Finding the right thickness of a film with (10-10) faces for a chosen net spin moment per atom in MnPtTe2 (P-3m1)

At what thickness of a film with (10-10) faces does the net spin moment per atom of MnPtTe2 (P-3m1) reach 1.162 μB, to within 0.010 μB? Calculations with PBE in the unnamed plane-wave code answer the question. The calculations can only be run at a fixed set of settings, however: 3.7, 7.4, 11.1 and 14.8 Å.

The opening run is made at 14.8 Å and returns 1.015 μB. The search began at an extreme setting, and the result came out too low. That leaves settings on one side only. Trying 7.4 Å next gives 1.213 μB. The target lies between the results at 7.4 Å and 14.8 Å, so the next run is at 11.1 Å, between the two. It gives 1.161 μB. The result is within the tolerance, so the search finishes after three runs.